# Dependence of the density of Ti2NbCN2 (Amm2) on biaxial strain in the (100) plane

Calculations with PET-OMAD-S in UPET were used to establish at which biaxial strain in the (100) plane the density of Ti2NbCN2 (Amm2) comes to 6.269 g/cm³, with a tolerance of 0.010 g/cm³. No settings other than -1, -0.5, 0, +0.5 and +1 % are accessible in the calculations.

The first setting tested was 0 %, giving 6.371 g/cm³. It is known that stretching a crystal usually lowers its density. Because the current value is too high, +1 % was chosen next, and it yielded 6.269 g/cm³. With this result inside the tolerance, the search was concluded after two runs.